### Search among point defects in crystals that contain arsenic for a given change in volume per atom

Goal: find one of 13 point defects in crystals that contain arsenic with a change in volume per atom of −0.549 %, within 0.100 %. Candidates are calculated one by one with r2SCAN in the unnamed code.

For each candidate, the distance to the site's neighbours is known from earlier calculations. The table shows these values.

| candidate | crystal structure | defect | mean distance to neighbours (Å) |
|---|---|---|---|
| AlGa7As8 | Pm | Te-doped, cell of 32 atoms | 2.6964 |
| RbZn4As3 | P4/mmm | 12.5% Ga | 2.5653 |
| CdGeAs2 | I-42d | In-doped, cell of 40 atoms | 2.6671 |
| Ga6In2Sb3As5 | P3m1 | Se-doped, cell of 48 atoms | 2.6633 |
| AlGa5SbAs5 | P3m1 | 20% Ge | 2.4850 |
| In2AsP | P-4m2 | Si-doped, cell of 32 atoms | 2.5608 |
| Al4As3P | P-43m | 16.7% Sn | 2.5851 |
| Zn2Si2As3P | C2 | S-doped, cell of 32 atoms | 2.4059 |
| BeCdGe2As4 | I-4 | Si-doped, cell of 40 atoms | 2.3931 |
| Ga2InAs3 | Cm | Si-doped, +0.8% biaxial strain in the (10-10) plane, cell of 24 atoms | 2.4451 |
| Mg2AsI | P3m1 | Al-doped, −0.75% biaxial strain in the (0001) plane, cell of 36 atoms | 2.4200 |
| In3CuAs2Te2 | P-4m2 | Hg-doped, cell of 32 atoms | 2.8344 |
| TaNb3AsP3 | Cm | Ge-doped, cell of 24 atoms | 2.5990 |

The choice follows a trend seen in earlier results for point defects in crystals that contain arsenic. When the distance to the site's neighbours is larger, the change in volume per atom is mostly larger too.

The search begins with Al-doped Mg2AsI, which gives 0.589 %. Above the target, so we move to a smaller distance to the site's neighbours. Si-doped BeCdGe2As4 has 2.3931 Å and gives −0.466 %. This is the crystal the search looked for.